Which of 12 crystals of three elements has a density of 4.80 g/cm³, within 0.30 g/cm³? The density is calculated with PBE in VASP 6.6.1, one candidate at a time.

For every candidate, the mean atomic mass is known in advance. The values are as follows.

| candidate | mean atomic mass (u) |
|---|---|
| HfTi3N4 (Pm-3m) | 47 |
| Zn2Al2O5 (P6_3/mmc) | 29 |
| TaNb6N7 (P-6m2) | 60 |
| SrHg2Si2 (Imm2) | 109 |
| CeAsP (P4/nmm) | 82 |
| Zr4Hf3In (Pmm2) | 127 |
| In2Ni3Au (P-3m1) | 100 |
| In2CN (P4/mmm) | 64 |
| Ga3AlN4 (Cmmm) | 37 |
| Li5ZrP3 (C2/c) | 24 |
| Ni3Si2Ge (Pmm2) | 51 |
| Mn2Ni3Au3 (P-4m2) | 110 |

Earlier results for crystals of three elements show that those with a higher mean atomic mass mostly have a higher density. This guides the choice of the next candidate.

The first result is that of TaNb6N7: 9.07 g/cm³.

The result is too high. Turning to a lower mean atomic mass, the next candidate is Li5ZrP3 (24 u), which gives 2.26 g/cm³.

According to a straight line through the last two results, a mean atomic mass of about 37 u should meet the target. The closest of the remaining crystals is Ga3AlN4, with 37 u, which gives 6.43 g/cm³.

A straight line through the last two results puts the target at a mean atomic mass of about 32 u. Of the candidates left, Zn2Al2O5 comes nearest (29 u), and it gives 4.63 g/cm³.

This crystal is the one that was looked for, and the search ends after four runs.